Question: for which pressure is the band gap of TlPbI3 (cubic perovskite) equal to 0.71 eV, within 0.04 eV? I settle it with calculations at the rVV10 level in VASP 6.6.1. I can only carry out calculations at 0, 2, 4 and 6 GPa and at no other setting.

Starting at 0 GPa, I get 1.28 eV.

Starting from the extreme setting gave a value that is too high, so I move inward to 2 GPa. The result is 0.98 eV.

From the last two points, a straight line gives roughly 3.8 GPa. The closest setting I can use is 4 GPa, and it gives 0.68 eV.

This satisfies the tolerance, so no further run is needed.

I collect all of these runs in the following table, in the order in which I made them.

```
pressure (GPa)  band gap (eV)
0                        1.28
2                        0.98
4                        0.68
```